## Band gap among crystals that contain silicon

The search looked for a band gap of 4.34 eV, within 0.09 eV, among 8 crystals that contain silicon. Each candidate was calculated in turn in the unnamed code at the PBE0 level. The crystal structures had been relaxed with PBE before these calculations. The following table gives the known mean atomic mass of each candidate.

```
candidate  structure  mean atomic mass (u)
Mg2TiSiO6         R3                    22
Mg2SiO4       spinel                    20
SnSiO4          Cmmm                    35
ZnSiO3           R-3                    28
Zr2TiSiO8       Cmmm                    32
ZnSi2SnO7         C2                    32
MgSi2SnO7         C2                    28
WSi2          P6_422                    80
```

For crystals that contain silicon, earlier results indicated that the band gap was mostly smaller where the mean atomic mass was higher. This rule guided the search.

The first candidate was MgSi2SnO7, whose band gap came out as 5.88 eV.

Since the value exceeded the target, the next candidate was SnSiO4, with a higher mean atomic mass of 35 u. Its result was 4.36 eV.

As this crystal met the target of 4.34 eV, it was taken as the result of the search.